There are 12 crystals of space group P-43m to choose from, and the target is a band gap of 1.2 eV, within 0.1 eV. Each candidate gets its own PBE calculation in GPAW 26.7.0. The table below lists the mean atomic mass of each candidate, known beforehand.

```
candidate    mean atomic mass (u)
In4SbAs3                      101
Al4SbAs3                       57
ScB3N4                         17
Cd4Te3S                       108
Si5Ge3                         45
Ga4SbAs3                       78
NaLi4Ag3Se4                    58
NaCaIn3P4                      59
Ti4Co4SbAs3                    64
AlBi3N4                        89
MgCd3S4                        61
K7NaO4                         30
```

Among crystals of space group P-43m, a higher mean atomic mass has mostly gone together with a smaller band gap in earlier results, and that pattern guides the search.

1. The search starts with ScB3N4, which gives 2.9 eV.
2. Too high, then. Next is Ti4Co4SbAs3, whose mean atomic mass of 64 u is higher, and it yields 1.2 eV.

This is the crystal the search was looking for, found after two runs.